This section describes a search among 12 crystals that contain aluminium for a minimum direct gap of 2.522 eV, within a tolerance of 0.080 eV. Each candidate was calculated in turn with PBEsol as implemented in Quantum ESPRESSO 7.5.

For each candidate, the mean nearest-neighbour distance is already known from earlier calculations, as listed below.

<table>
<tr><th>candidate</th><th>structure</th><th>mean nearest-neighbour distance (Å)</th></tr>
<tr><td>Sc3AlN4</td><td>P-43m</td><td>2.00</td></tr>
<tr><td>Al5GaAs6</td><td>Pmm2</td><td>2.46</td></tr>
<tr><td>Al4Cu2AsPSe4</td><td>C222</td><td>2.38</td></tr>
<tr><td>Al2In2AsP3</td><td>Pmm2</td><td>2.43</td></tr>
<tr><td>Al4GaAs5</td><td>R3m</td><td>2.46</td></tr>
<tr><td>ScAl2InN4</td><td>I-4</td><td>1.96</td></tr>
<tr><td>AlGaO3</td><td>R-3c</td><td>1.84</td></tr>
<tr><td>Al3GaAs2P2</td><td>P-4m2</td><td>2.40</td></tr>
<tr><td>AlGa2SbP2</td><td>Cm</td><td>2.40</td></tr>
<tr><td>Al2GaInO6</td><td>P-6m2</td><td>1.97</td></tr>
<tr><td>Al2AsP</td><td>I-42d</td><td>2.39</td></tr>
<tr><td>Al2Ga2As3P</td><td>Pm</td><td>2.41</td></tr>
</table>

In earlier results for crystals that contain aluminium, the mean nearest-neighbour distance and the minimum direct gap mostly move in opposite directions, so that a larger mean nearest-neighbour distance goes with a smaller minimum direct gap. We use this to pick candidates. The first candidate is Al3GaAs2P2, whose minimum direct gap comes out as 1.382 eV. This is below the target, so we turned to Sc3AlN4, whose mean nearest-neighbour distance of 2.00 Å is smaller. Its result is 2.470 eV. This crystal is the one we were looking for, and the search ends here.